### Screening crystals of two elements for a target density

Among 10 crystals of two elements, we search for one with a density of 4.941 g/cm³, within 0.300 g/cm³. Candidates are calculated one at a time with PBE+D2 in VASP 6.6.1.

The mean atomic mass of each candidate is already known:

| candidate | structure | mean atomic mass (u) |
|---|---|---|
| LuSe | rock salt | 127 |
| CoO | zinc blende | 37 |
| CoO | WC type | 37 |
| AlCl | rock salt | 31 |
| HoSe | rock salt | 122 |
| MoS2 | R-3m | 53 |
| MgS | rock salt | 28 |
| GaAs | Amm2 | 72 |
| CaIn | CsCl type | 77 |
| TmS | rock salt | 100 |

Among crystals of two elements, a higher mean atomic mass has mostly gone with a higher density in earlier results. The search uses this as a guide. The first candidate is HoSe, with a density of 9.638 g/cm³. Since the value exceeds the target, MoS2 follows, with a lower mean atomic mass (53 u) and a result of 4.898 g/cm³. MoS2 meets the target with 4.898 g/cm³, after two runs.